At which share of Ti replaced by Zr would the mean nearest-neighbour distance of Ti2PTe2 (single layer) come to 2.70 Å, within 0.01 Å? This was determined by PBEsol calculations in VASP 6.6.1. Runs were possible only at the following settings: 0, 25, 50, 75 and 100 %.

The first run, at 0 %, gave 2.57 Å. The first run sat at one end of the range of settings and fell short of the target. With settings left on one side only, 25 % was chosen next. It gave 2.60 Å. Since the last step had not gone far enough, the next run went on to 75 %. It gave 2.66 Å. The last step had gone the right way but not far enough, so the next run was made at 100 %, further on. It gave 2.72 Å. The workflow stopped without success. Neither 75 % nor 100 %, adjacent among the available settings, gave a result within the tolerance, although the target of 2.70 Å lay between them. 100 % was the closer, giving 2.72 Å. A linear estimate put the matching setting at about 92 %.